Searching crystals of three elements for a crystal with a given minimum direct gap

The search covers 12 crystals of three elements and stops at one whose minimum direct gap is 1.620 eV, within 0.100 eV. Calculations use PBEsol in VASP, one candidate per run.

The known mean atomic mass of the candidates is as follows.

```
candidate  structure  mean atomic mass (u)
BiVO4         P4/nbm                 53.99
LaAlP2          P3m1                 56.96
CdPb2Se3       P-3m1                127.29
Al5In3N8          Pm                 36.96
Tl3AsS3          R3m                112.03
Zr2CN4         P-3m1                 35.78
LaClO         P4/nmm                 63.45
NaInF4          R-3m                 35.63
LuNbO4          Cmmm                 55.31
LaAlSe3         R-3c                 80.56
Pb2SeS         P-4m2                131.36
LiMnF3           R-3                 23.77
```

Among crystals of three elements, a higher mean atomic mass mostly goes with a smaller minimum direct gap, according to earlier results. This guides the choice of candidates. First calculated is NaInF4. Its minimum direct gap comes out as 4.311 eV. The result lies above the target. Next is Tl3AsS3, whose mean atomic mass of 112.03 u is higher, and the calculation gives 0.717 eV. The last two results define a straight line that meets the target at a mean atomic mass of about 92.83 u. The nearest remaining candidate, LaAlSe3 at 80.56 u, yields 0.633 eV. Contrary to the rule of thumb, LaAlSe3 lies further from the target, which shows that mean atomic mass alone does not decide. The search goes on. To raise the result, the search moves to a lower mean atomic mass, choosing BiVO4 (53.99 u). Its result is 1.375 eV. Drawing a straight line through the last two results places the target near a mean atomic mass of 45.22 u. Next is Al5In3N8 (36.96 u), which gives 1.593 eV. With this value inside the tolerance, the crystal is the one sought, and the workflow finishes after five runs.